## Searching crystals of space group R3m for a target heat capacity at 300 K

The task is to find which of 13 crystals of space group R3m has a heat capacity at 300 K of 22.19 J/(K·mol of atoms), within 0.20 J/(K·mol of atoms). The heat capacity at 300 K is calculated for one candidate at a time, with PBEsol in Quantum ESPRESSO. Known values of the mean atomic mass for the candidates are these.

\begin{tabular}{lr}
\hline
candidate & mean atomic mass (u) \\
\hline
Al2PN & 24.74 \\
InAlN2 & 42.45 \\
AlN & 20.49 \\
Al2SbAs & 62.66 \\
GaAlAs2 & 61.64 \\
HgCdSe2 & 117.74 \\
AlInAs2 & 72.91 \\
Al2AsP & 39.96 \\
RbIO3 & 52.07 \\
CdHgS2 & 94.28 \\
MgGeN2 & 31.24 \\
CdGeN2 & 53.26 \\
MgCdSe2 & 73.66 \\
\hline
\end{tabular}

Earlier results for crystals of space group R3m show a trend. Those with a higher mean atomic mass mostly have a higher heat capacity at 300 K. This guides the choice. The rule applies only to crystals of space group R3m.

1. First candidate: GaAlAs2. The calculation gives 22.73 J/(K·mol of atoms).
2. That is too high. The next candidate has a lower mean atomic mass. It is RbIO3, with a mean atomic mass of 52.07 u. It gives 22.09 J/(K·mol of atoms).

It matches the target of 22.19 J/(K·mol of atoms). The search stops after two runs.